We want a crystal with a maximum zone-centre phonon frequency without LO shift of 579 cm⁻¹, give or take 20 cm⁻¹, from a set of 11 crystals that contain calcium. Each candidate gets its own SevenNet-0 calculation in SevenNet. We have the bulk modulus for all candidates from earlier calculations. They are listed here.

| candidate | bulk modulus (GPa) |
|---|---|
| Ca3Cu2HgO6 (P2/m) | 103.69 |
| CaZn5O6 (R3) | 112.73 |
| BaCaSn2O6 (Amm2) | 130.49 |
| Ca2ZnCdO4 (P4/mmm) | 114.69 |
| CaTi2SnO6 (Fm-3m) | 173.78 |
| CaNi4Si2Pb (P-6m2) | 77.55 |
| SrCa4O5 (C2/m) | 95.94 |
| SrCa6Ge (P4/mmm) | 18.08 |
| Ca2HfRuO6 (C2/m) | 158.69 |
| BaCaV2O6 (P4/mmm) | 146.49 |
| CaMgAsCl (Pmm2) | 38.16 |

Among crystals that contain calcium, a higher bulk modulus has mostly gone with a higher maximum zone-centre phonon frequency without LO shift in earlier results. That guides the choice here.

1. We start with CaZn5O6 and get 546 cm⁻¹.
2. That is too low, so next is a crystal with a higher bulk modulus. This is Ca2ZnCdO4, at 114.69 GPa, and it gives 419 cm⁻¹.
3. The result for Ca2ZnCdO4 moved away from the target, against the rule of thumb. So the bulk modulus is not all that counts. Since the result is too low, we turn to BaCaV2O6, which has a higher bulk modulus (146.49 GPa). It gives 568 cm⁻¹.

BaCaV2O6 meets the target with 568 cm⁻¹, after three runs.